# Finding a target volume per atom among crystals that contain europium

The aim was to find which of 14 crystals that contain europium had a volume per atom of 17.27 Å³, within 0.70 Å³. The volume per atom was calculated for one candidate at a time with PBE+U in VASP.

The table below gives the known mean atomic mass of each candidate.

| candidate | structure | mean atomic mass (u) |
|---|---|---|
| EuB2O4 | Pbcn | 33.94 |
| Eu2CuHg8 | P4/mmm | 179.29 |
| Sm2Eu3Sb3 | P6_3/mcm | 140.24 |
| Eu2Al5Ag5 | Pmmm | 81.52 |
| Ba3EuF8 | P4mm | 59.66 |
| EuIr2C2 | Fddd | 112.08 |
| Eu3Ag6Pb5 | Pmmn | 152.79 |
| Eu2Ni9Cu3P7 | P-6 | 59.03 |
| Eu2CoAu8 | P4/mmm | 176.24 |
| Eu2Au5C4 | Fmmm | 121.53 |
| Eu2TbOs | Pnma | 163.27 |
| K2EuNb2O7 | I4/mmm | 44.00 |
| Ca2EuInN3 | Cmcm | 55.57 |
| Eu2Al3Ir | P6_3/mmc | 96.18 |

For crystals that contain europium, earlier results indicated that the volume per atom is mostly larger where the mean atomic mass is higher. This was used to pick candidates.

The first calculation, for Eu2CuHg8, gave a volume per atom of 26.67 Å³. To bring the value down, a lower mean atomic mass was needed. EuIr2C2, with a mean atomic mass of 112.08 u, came next and gave 14.74 Å³. A linear estimate from the last two results placed the target near a mean atomic mass of 126.33 u. The closest remaining candidate was Eu2Au5C4, at 121.53 u, which gave 16.89 Å³. The search ended here, since this crystal was the one being looked for.